Using vdW-DF-C09 in SIESTA 5.4.2, I went through 10 crystals of space group Cm one at a time to find one with an effective electron mass of 0.208 mₑ, allowing 0.010 mₑ. The crystal structures had been relaxed with PBEsol before these calculations. The table below lists the band gap of each candidate, taken from earlier calculations.

```
candidate	band gap (eV)
ZrTi3O8	2.3
AlIn3As2P2	0.7
Mg2GeSe2O2	0.6
ScAlInN3	2.1
Cd6TeSe3S2	0.7
GaInO3	1.4
Cd6Te2Se3S	0.6
Mg2TeSe	2.2
Mg4Te3Se	2.2
Mg4TeSe3	2.1
```

I relied on a trend seen in earlier results for crystals of space group Cm: a larger band gap mostly came with a larger effective electron mass. First I calculated Cd6Te2Se3S. Its effective electron mass was 0.061 mₑ. The result fell short, so the next pick was GaInO3, which has a larger band gap (1.4 eV). That gave 0.188 mₑ. Too low, so I moved to a larger band gap and tried Mg4TeSe3, whose band gap is 2.1 eV. The result was 0.194 mₑ. That was too low, so I took a crystal with a larger band gap next: Mg2TeSe, with a band gap of 2.2 eV. It gave 0.198 mₑ. That matched the target of 0.208 mₑ within the tolerance, which made this crystal the answer.